The goal is an effective hole mass of 0.75 mₑ, within 0.04 mₑ, among 9 crystals of space group Amm2. The candidates are calculated one by one with r2SCAN in the unnamed code. From previous calculations we already know the minimum direct gap of each candidate. These values are listed here.

| candidate | minimum direct gap (eV) |
|---|---|
| KScTi2O6 | 3.486 |
| SnAs2H5CI3 | 1.494 |
| Ga4AsP3 | 1.709 |
| MgHgH3F | 0.992 |
| SiPN3 | 2.110 |
| BaCaTi2O6 | 2.916 |
| ScNbPb2O6 | 3.187 |
| SrNb6O16 | 2.871 |
| NaLuTi2O6 | 3.314 |

To pick candidates, we rely on what earlier results for crystals of space group Amm2 show: those with a larger minimum direct gap mostly also have a larger effective hole mass.

Starting with BaCaTi2O6, the effective hole mass is 1.31 mₑ. That is too high, so a crystal with a smaller minimum direct gap is next: SiPN3, whose minimum direct gap is 2.110 eV. It gives 0.74 mₑ. This is the crystal we were looking for, so the search ends here, after two runs.